At which biaxial strain in the (11-20) plane does the mean nearest-neighbour distance of SiO2 (P6_422) come to 1.6115 Å, within 0.0009 Å? We answered this with SevenNet-l3i5+D3(BJ) calculations in SevenNet. Only -3.6, -2.4, -1.2 and 0 % are available as settings for the runs.

Starting at 0 %, we obtain 1.6181 Å. It is known that stretching a crystal usually moves its atoms apart. The result so far was too high, so the next setting was −1.2 %. This gave 1.6133 Å. The step was in the right direction but too short. A run at −2.4 % gives 1.6089 Å. −2.4 % and −1.2 % are adjacent settings, and the target of 1.6115 Å falls between their results. Neither result lies within the tolerance. The search therefore ends without a match. The nearest result is 1.6133 Å, from −1.2 %. By linear interpolation, the target would be reached near −1.7 %.